### Selecting one of the crystals that contain boron by formation energy

Which of 10 crystals that contain boron has a formation energy of −0.8358 eV/atom, within 0.0900 eV/atom? To answer this, candidates are calculated one after another using PBE in VASP.

The mean nearest-neighbour distance of each candidate is known from earlier calculations and is listed below.

\begin{tabular}{lr}
\hline
candidate & mean nearest-neighbour distance (Å) \\
\hline
GaBSb2 (Cm) & 2.3170 \\
YMg2B6 (Cmmm) & 2.0425 \\
ZrAlAg2BO6 (R3m) & 1.7969 \\
SmB5P (P4mm) & 1.8643 \\
ScAlB2N4 (P3m1) & 1.6763 \\
LiBO2 (I-42d) & 1.6129 \\
In2B2AsP3 (Fmm2) & 2.1972 \\
VMnB8 (P2/m) & 1.8047 \\
AlB4N5 (R3m) & 1.5758 \\
GaInBSb3 (Cm) & 2.5191 \\
\hline
\end{tabular}

Among crystals that contain boron, a larger mean nearest-neighbour distance has mostly gone with a higher formation energy in earlier results. This trend is used to choose which candidate to try.

1. Starting with LiBO2 gives a formation energy of −2.4044 eV/atom.
2. With the value below the target, a candidate with a larger mean nearest-neighbour distance is needed, and In2B2AsP3 (2.1972 Å) gives 0.0986 eV/atom.
3. Linear estimate from the last two results: mean nearest-neighbour distance about 1.9791 Å. Closest remaining candidate: YMg2B6, at 2.0425 Å. Result: −0.2767 eV/atom.
4. A straight line through the two most recent results gives an estimated mean nearest-neighbour distance of 1.8120 Å for the target. VMnB8, whose mean nearest-neighbour distance of 1.8047 Å is the nearest available, gives −0.3150 eV/atom.
5. This is too high, so a crystal with a smaller mean nearest-neighbour distance comes next: ScAlB2N4, whose mean nearest-neighbour distance is 1.6763 Å. It gives −0.7795 eV/atom.

This is the crystal that was sought, and the search ends here.